Solution: a crystal among crystals of space group Cm that contain phosphorus with a set minimum direct gap

We search 12 crystals of space group Cm that contain phosphorus for a minimum direct gap of 0.827 eV, allowing 0.060 eV. The candidates are calculated one after another with HSE06@PBE, using GPAW. All crystal structures had first been relaxed with PBEsol, and the calculations start from these. For all candidates, the mean atomic mass is known in advance:

```
candidate    mean atomic mass (u)
In5BP6                         64
Al3InAs3P                      56
Al3In3As5P                     69
GaIn4AsP4                      73
Al5BP6                         28
Ga5BP6                         45
Al5InAs3P3                     47
Al2InAs2P                      58
Al7Ga2As6P3                    48
In7As3P4                       82
GaIn2As2P                      80
AlGaPN                         35
```

For crystals of space group Cm that contain phosphorus, earlier results show that mean atomic mass and minimum direct gap mostly move in opposite directions: a higher mean atomic mass usually means a smaller minimum direct gap. The choice follows from this. Our first choice is Ga5BP6, and its minimum direct gap is 2.318 eV. To bring the value down, we pick a crystal whose mean atomic mass is higher: In7As3P4, at 82 u. The result is 0.845 eV. Its value matches the target of 0.827 eV within the tolerance, and the search stops after two runs.